## Which share of Li replaced by Ca gives LiAg (CsCl type) the wanted lattice parameter a

To find the share of Li replaced by Ca at which LiAg (CsCl type) has a lattice parameter a of 4.51 Å (within 0.04 Å), I ran PBE calculations in the unnamed code. Calculations can only be done at 0, 33.3, 66.7 and 100 %.

The first run is at 33.3 % and gives 4.61 Å.

That is too high, and one run does not show which way to go, so the second run is at 100 %. It gives 5.26 Å.

The direction was wrong. A run on the other side, at 0 %, gives 4.49 Å.

That is within the tolerance, so the search stops here.

Between the calculated points, 4.51 Å would be hit at about 5.5 %.